Here we search for the strain along [1-100] under uniaxial stress that gives Sc3InN4 (R-3m) a transverse strain of 0.5 %, to within 0.1 %. The calculations are done with CHGNet 0.3.0, using the chgnet package. Only the following settings are open to us for calculations: -1.5, -0.75, +0.75 and +1.5 %. Any answer must come from one of these.

We begin at +1.5 %. This first run gives -0.5 %. Let us use what we know from physics. The current value is too low, and a crystal that is stretched in one direction usually shrinks across it. That points us toward +0.75 %, and the calculation gives -0.3 %. A linear estimate from the last two runs puts the target at about -2.25 %. The nearest setting we can use is -1.5 %, which gives 0.5 %. Because this is within the tolerance, the search is finished after three runs.

The following table gathers the runs we have just walked through, from first to last.

| strain (%) | transverse strain (%) |
|---|---|
| 1.5 | -0.5 |
| 0.75 | -0.3 |
| -1.5 | 0.5 |